For TaC (rock salt), the strain along [111] under uniaxial stress is sought that gives a density of 14.028 g/cm³, with a tolerance of 0.010 g/cm³. All runs use LAK in VASP. The protocol allows calculations at -1.5, 0, +1.5 and +3 % and at no intermediate or further settings.

First setting: −1.5 %. Result: 14.219 g/cm³.

At this stage the result is too high, and stretching a crystal usually lowers its density. Setting 0 % is therefore run next. It gives 14.123 g/cm³.

On a linear estimate the target lies at about +1.5 %. Of the settings available, +1.5 % is nearest. It gives 14.026 g/cm³.

The value is within the tolerance, which ends the search after three runs.

For reference, the complete set of runs is given below in the order of execution.

```json
[
  {"strain (%)": -1.5, "density (g/cm³)": 14.219},
  {"strain (%)": 0, "density (g/cm³)": 14.123},
  {"strain (%)": 1.5, "density (g/cm³)": 14.026}
]
```